### Finding the biaxial strain in the (111) plane that gives AgBr (rock salt) the wanted in-plane stress

The question is at which biaxial strain in the (111) plane the in-plane stress of AgBr (rock salt) comes to -0.194 GPa, within 0.020 GPa. It is settled by AM05 calculations run in SIESTA 5.4.2. We can run at -1, -0.5, +0.5 and +1 %, nothing in between.

Run one is at +0.5 % and gives 0.100 GPa. Current result too high, and more stretching needs more tensile stress, so the search moves to -0.5 %. Result: -0.077 GPa. Drawing a straight line through the last two results puts the target near -1.16 %. Next run at -1 %, the nearest available, gives -0.188 GPa. Close enough to -0.194 GPa, and the search stops here.